Longitudinal speed of sound among crystals that contain magnesium

Which of 13 crystals that contain magnesium has a longitudinal speed of sound of 4.92 km/s, within 0.20 km/s? The longitudinal speed of sound is calculated with PBE in VASP, one candidate at a time. For each candidate, the volume per atom is known from earlier calculations:

| candidate | structure | volume per atom (Å³) |
|---|---|---|
| MgO | zinc blende | 12.23 |
| MgTiGeSnO6 | R3 | 12.11 |
| MgOsO3 | R-3c | 10.72 |
| CaMgAsBr | Pmm2 | 33.49 |
| Y2Mg3As4 | P-43m | 29.35 |
| MgHgTeSe | R3m | 31.90 |
| Mg2CdHgTe3S | Pmm2 | 32.56 |
| Ba2MgTeO6 | Fm-3m | 13.83 |
| Mg2ZnCdS4 | I-42m | 22.98 |
| Mg4CdSe5 | R3m | 27.47 |
| Mg2PBr | P3m1 | 23.39 |
| MgSc4ZnO8 | F-43m | 12.25 |
| Mg6Te3Se2S | P-62m | 23.28 |

Earlier results show a trend for crystals that contain magnesium. Those whose volume per atom is larger mostly have a lower longitudinal speed of sound, and this guides the selection. For MgSc4ZnO8, the first candidate, the longitudinal speed of sound comes out at 7.98 km/s. To bring the value down, Y2Mg3As4 is chosen for its larger volume per atom of 29.35 Å³. It yields 4.46 km/s. Linear estimate from the last two results: a volume per atom of about 27.12 Å³. Nearest remaining candidate: Mg4CdSe5 (27.47 Å³). Result: 4.27 km/s. The result for Mg4CdSe5 departs from the expected trend, which shows that the volume per atom is only a rough guide. The search proceeds. Since the value is below the target, the next candidate has a smaller volume per atom: Mg2PBr at 23.39 Å³, giving 5.05 km/s. This crystal fits the requirement within the tolerance, which completes the search after four runs.